Which strain along [110] under uniaxial stress brings the volume per atom of Zr3GeO8 (I-42m) to a set value

The question is which strain along [110] under uniaxial stress gives Zr3GeO8 (I-42m) a volume per atom of 11.239 Å³, to within 0.008 Å³, and it is answered by PBE calculations in Quantum ESPRESSO 7.5. Calculations are available only at -2, -1, 0, +1 and +2 %, so the answer has to be chosen from among these settings.

We begin at -1 % and obtain 11.163 Å³. As the value we have is too low, we use the fact that stretching a crystal usually gives it more volume to decide where to go next. This points to +1 %, for which the calculation gives 11.242 Å³. Since this lies within the tolerance of the target value, we stop here, having made two runs in total. An interpolation between the runs puts exactly 11.239 Å³ at roughly +0.92 %.